# Search over biaxial strain in the (001) plane for a wanted mean nearest-neighbour distance of Co3Pd (C2/m)

Calculations with MACE-MPA-0 in MACE were used to find the biaxial strain in the (001) plane at which Co3Pd (C2/m) has a mean nearest-neighbour distance of 2.4660 Å, within 0.0008 Å. Runs can only be carried out at the following settings: -1.5, -0.75, 0, +0.75 and +1.5 %.

The first run, at 0 %, gave 2.4787 Å. Because the result so far was too high and stretching a crystal usually moves its atoms apart, -0.75 % was chosen next. It gave 2.4728 Å. By a linear estimate through the last two runs, about -1.61 % would be needed. At -1.5 %, the nearest setting available, 2.4664 Å was obtained. With this result the target of 2.4660 Å is reached within the tolerance, and the search was ended after three runs.